## Selecting among crystals that contain carbon by Young's modulus

The candidates are 11 crystals that contain carbon, and the target is a Young's modulus of 47.77 GPa, within 10.00 GPa. Calculations with PET-OMAD-S in UPET treat them one at a time. Values of the volume per atom, known from earlier calculations, are given for each candidate in the table below.

| candidate | volume per atom (Å³) |
|---|---|
| Sc2CS (P3m1) | 19.5 |
| VWC2 (P-6m2) | 11.2 |
| ZrTa2C3 (I4/mmm) | 11.4 |
| NbMo2CN2 (P3m1) | 10.3 |
| TaNb2CN2 (P-6m2) | 10.9 |
| TiTa2VC4 (C2/m) | 10.1 |
| HfTaCN (P4/mmm) | 11.2 |
| Ti3AlC (Pm-3m) | 14.2 |
| MgCdC2O6 (R-3) | 10.3 |
| TaNbW2C2N2 (Pmm2) | 10.5 |
| HfTa6NbC4 (Cm) | 13.9 |

Earlier results for crystals that contain carbon show that those with a larger volume per atom mostly have a lower Young's modulus, and this guides the choice of candidates.

1. Calculation starts with HfTa6NbC4, whose Young's modulus comes out at 265.53 GPa.
2. Since the result exceeds the target, the next choice is Sc2CS, whose volume per atom of 19.5 Å³ is larger. It yields 46.60 GPa.

This crystal is the one sought, which ends the search after two runs.